## Share of Al replaced by In as a control parameter for the band gap of YAlN2 (P3m1)

The band gap of YAlN2 (P3m1) was calculated with GPAW at the PBEsol level for several values of the share of Al replaced by In, until a value of 1.706 eV was reached within 0.060 eV. Only the settings 0, 33.3, 66.7 and 100 % could be sampled in the calculations.

The first calculation, performed at 33.3 %, yielded 1.268 eV. The value was too low. To establish the direction of the change, a further run was carried out at 0 %, which gave 1.729 eV. At 0 %, the value of 1.729 eV agrees with the target of 1.706 eV, so no further runs were needed beyond these two runs.